### Search over pressure for a wanted mean nearest-neighbour distance of Zr2Ni (I4/mcm)

This search looked for the pressure that brought the mean nearest-neighbour distance of Zr2Ni (I4/mcm) to 2.6633 Å, with a tolerance of 0.0020 Å, using EAM in LAMMPS. Runs were possible only at the following settings: 0, 1.5, 3 and 6 GPa.

Starting at 0 GPa, the calculated value was 2.6851 Å.

The current value was too high, and pressure usually brings the atoms closer together. Accordingly, 3 GPa was chosen as the next setting. Its run gave 2.6644 Å. The target was reached at 3 GPa, with 2.6644 Å, after two runs.